We search for the pressure at which the band gap of GaAlAs2 (R3m) reaches 0.73 eV within 0.01 eV, computing each run with PBE in GPAW 26.7.0. The setup permits runs at 0, 0.5, 1 and 1.5 GPa. No intermediate or further settings enter the calculation.

We start at 0 GPa and obtain 0.68 eV.

With the first setting at the edge of the range and its value too low, the search has only one direction to go. It proceeds to 1 GPa, which gives 0.77 eV.

Drawing a straight line through the last two results, we expect the target at about 0.56 GPa. The run at 0.5 GPa, the nearest setting, yields 0.73 eV.

That meets the tolerance, so no further run is needed.

The table that follows gives the complete list of runs, ordered as we perform them.

```
pressure (GPa)  band gap (eV)
0                        0.68
1                        0.77
0.5                      0.73
```